Screening lead-doped crystals by their substitution energy

Which of 11 lead-doped crystals has a substitution energy of 4.736 eV, within 0.200 eV? To find out, we calculate the substitution energy with PET-MAD-S 1.6 in UPET, one candidate at a time. For each candidate, the distance to the site's neighbours is known from previous calculations. These values are collected here.

```
candidate  crystal structure                                                                 defect  mean distance to neighbours (Å)
Y2Pt2BiSb                R3m                                             Pb-doped, cell of 24 atoms                            2.883
Ag6Au7                  R-3m                                             Pb-doped, cell of 52 atoms                            3.305
AlAgSe2           I2_12_12_1    Pb-doped, −1.5% biaxial strain in the (100) plane, cell of 32 atoms                            2.901
ScInCu2              Heusler                                             Pb-doped, cell of 32 atoms                            2.820
AlCu                    C2/m                                             Pb-doped, cell of 30 atoms                            2.858
Cu2ZnSnS4              I-42m                                             Pb-doped, cell of 40 atoms                            2.775
NiBi               NiAs type                                             Pb-doped, cell of 32 atoms                            2.725
Ti4O5                   I4/m                                             Pb-doped, cell of 36 atoms                            2.406
Ni3Cu3Sb2              P-4m2                                             Pb-doped, cell of 32 atoms                            2.711
ThGa2                 P6/mmm  Pb-doped, −0.75% biaxial strain in the (0001) plane, cell of 24 atoms                            2.574
AlPt3             Cu3Au type                                             Pb-doped, cell of 32 atoms                            2.849
```

A useful guide here comes from earlier results for lead-doped crystals. In these, a larger distance to the site's neighbours is mostly found together with a lower substitution energy, and we chose candidates accordingly.

1. First we calculate Pb-doped Cu2ZnSnS4, which gives 1.295 eV.
2. This is too low, so we next take a crystal with a smaller distance to the site's neighbours: Pb-doped ThGa2, whose distance to the site's neighbours is 2.574 Å. It gives 1.537 eV.
3. That is too low. The next candidate should have a smaller distance to the site's neighbours, so we choose Pb-doped Ti4O5, with 2.406 Å, and obtain 5.656 eV.

After three runs, the search ends without a match. The results so far and the rule that guided the search indicate that the crystal we want should have a distance to the site's neighbours between 2.406 Å and 2.574 Å. None of the candidates left untried falls in that range, however. The closest result came from Pb-doped Ti4O5, at 5.656 eV.